Candidates from a set of 14 films with (0001) faces are calculated one at a time with HSE06@PBE in GPAW, until one shows an ionisation energy of 6.88 eV within 0.06 eV. A relaxation with PBE provides the crystal structures used here. We collect the band gap of the candidates, taken from earlier calculations, in the following table.

| candidate | crystal structure | film | band gap (eV) |
|---|---|---|---|
| AlN(0001) | P6_3/mmc | 6.3 Å | 4.4 |
| Y2O3(0001) | P-3m1 | 5.9 Å | 5.5 |
| Si3N4(0001) | P6_3/m | 5.9 Å | 3.6 |
| Ge3N4(0001) | – | 8 Å, N at the surface | 1.9 |
| AlGaO3(0001) | R-3 | 17.9 Å | 5.3 |
| MgO(0001) | – | 11 Å, Mg at the surface | 4.9 |
| MgSiO3(0001) | R-3 | 18.3 Å | 5.6 |
| Rh2S3(0001) | – | 8 Å, Rh at the surface | 0.6 |
| SiO2(0001) | P3_221 | 9.2 Å | 5.5 |
| Al2O3(0001) | R-3c | 8.8 Å | 6.3 |
| In2S3(0001) | R-3c | 8.9 Å | 2.6 |
| Al2Rh4S9(0001) | – | 8 Å, Al at the surface | 1.9 |
| Ge15As2N18(0001) | – | 8 Å, As at the surface | 2.0 |
| Mg3Zn2O5(0001) | – | 11 Å, Zn at the surface | 3.6 |

The choice follows a trend from earlier results for films with (0001) faces: those with a larger band gap mostly show a higher ionisation energy.

The first candidate, Y2O3(0001), gives 7.60 eV.

This is too high, so we turn to a crystal with a smaller band gap: AlN(0001), with 4.4 eV, gives 6.31 eV.

A linear estimate from the last two points suggests a band gap near 4.9 eV. The closest remaining candidate is MgO(0001), at 4.9 eV, giving 6.86 eV.

This crystal meets the requirement, and no further candidates need checking.